At what shear strain between [1-100] and [0001] is the minimum direct gap of AlGa2N3 (P3m1) equal to 2.06 eV, within 0.01 eV? PBE calculations in Quantum ESPRESSO give the answer. Runs are possible only at the following settings: 0, +2.25, +4.5 and +6.75 %.

The search starts at 0 %, with a result of 2.16 eV.

Starting at the extreme setting left a value that is too high. Every remaining setting lies on one side. The next run uses +4.5 % and gives 2.06 eV. Close enough to the target. Search finished after two runs.